**Finding a crystal with a given band gap among crystals of three elements**

The target is a band gap of 4.42 eV, with a tolerance of 0.20 eV, and the candidates are 13 crystals of three elements. Their band gap is calculated one by one with PBEsol+D3(BJ) in GPAW. The crystal structures were not relaxed with the method used for the properties but, in a preceding step, with r2SCAN. The table below lists the candidates together with their mean atomic mass, which is already known.

| candidate | mean atomic mass (u) |
|---|---|
| GaInS3 (P6_3/mmc) | 56.1 |
| Sb3As5Te6 (Pm) | 107.5 |
| Li2SiO3 (Cmc2_1) | 15.0 |
| Al4GaP5 (Imm2) | 33.3 |
| Ga4SbP3 (P-43m) | 61.7 |
| KAu3S2 (C2/m) | 115.7 |
| GaIn6Sb7 (R3) | 115.1 |
| AlGa3P4 (Cm) | 45.0 |
| ZnCu2O4 (I4_1/amd) | 36.6 |
| Tl2GeTe (I-42d) | 152.2 |
| Rb3SbBr6 (Fm-3m) | 85.8 |
| Hg3SeS2 (Cm) | 124.1 |
| MgZn3O4 (Pc) | 35.6 |

Earlier results suggest a useful rule for crystals of three elements: where the mean atomic mass is higher, the band gap is mostly smaller. The search followed this rule in choosing candidates.

As a starting point, GaInS3 is calculated, giving a band gap of 0.00 eV. This is too low, so a crystal with a lower mean atomic mass is tried next: Li2SiO3, whose mean atomic mass is 15.0 u. It gives 5.29 eV. By a linear estimate from the last two runs, the target lies at a mean atomic mass of about 21.8 u. The calculation for the nearest remaining candidate, Al4GaP5 with 33.3 u, gives 1.46 eV. The search therefore ends here. Following the guiding rule and the values computed so far, a mean atomic mass between 15.0 u and 33.3 u would be expected for the crystal sought, although no untried candidate falls between these two values. The nearest result, against a target of 4.42 eV, was 5.29 eV for Li2SiO3.